We run VASP 6.6.1 with TPSS at several values of the thickness of a film with (110) faces until the electron affinity of MgSiN2 (I-42d) lies within 0.01 eV of 2.61 eV. Before these calculations, we relax the crystal structures with PBE. Runs are possible only at 4.9, 6.5, 8.2 and 9.8 Å, and the search therefore stays within this set.

Starting at 4.9 Å, we find 2.90 eV. An extreme setting opens the search, and its result exceeds the target. The remaining candidates therefore all lie on one side. The protocol now runs 6.5 Å and records 2.78 eV. We keep the direction and extend it to 8.2 Å. The result is 2.70 eV. The last step goes the right way but not far enough, so we continue to 9.8 Å. It gives 2.61 eV. This is close enough to the target of 2.61 eV, and the protocol ends after four runs.

We collect every run from the steps above in the following table, in the order of execution.

| thickness (Å) | electron affinity (eV) |
|---|---|
| 4.9 | 2.90 |
| 6.5 | 2.78 |
| 8.2 | 2.70 |
| 9.8 | 2.61 |